Our target is a volume per atom of 13.84 Å³ for Ba2ZrTiO6 (P4/mmm), within 0.04 Å³. We vary the pressure and calculate each setting with PET-MAD-S 1.6 in UPET. We restrict the search to 0, 2.5, 5 and 10 GPa, since the setup allows runs at these settings only.

At 2.5 GPa, the first calculation yields 13.62 Å³. The last run leaves the value too low. It is known that pressure lowers the volume per atom. Accordingly, the next run takes 0 GPa, giving 13.82 Å³. This is within the tolerance, so the search ends.